### Selection of a crystal with a specified formation energy from crystals that contain tantalum

The question addressed was which of 10 crystals that contain tantalum attains a formation energy of −0.6992 eV/atom, within 0.1000 eV/atom. The formation energy was calculated successively for single candidates, using PBEsol with VASP 6.6.1. The table below gives the previously known mean atomic mass of each candidate.

```
candidate,mean atomic mass (u)
TaNbV2Si4 (Pmm2),61
TaW2Mo3N6 (P3m1),77
Ta3Nb3C2N (P3),96
Ta3Nb5N8 (Pm),70
Na3TaNb2O9 (Cm),39
ZrTa4C5 (C2/m),88
TiTaSi2 (P-6m2),71
TiTaGe2 (Pmmm),94
Y3TaO7 (Cmcm),51
SrHfTaNbO8 (Cm),56
```

Among crystals that contain tantalum, a higher mean atomic mass has mostly been found together with a higher formation energy in earlier results. The choice of the next candidate is guided by this.

The search was started with TiTaGe2. Its formation energy was found to be −0.2576 eV/atom. Since the last result was too high, a candidate with a lower mean atomic mass was taken. For ZrTa4C5 (88 u), −0.7436 eV/atom was obtained. The target of −0.6992 eV/atom is thus met within the tolerance, and the search is concluded after two runs.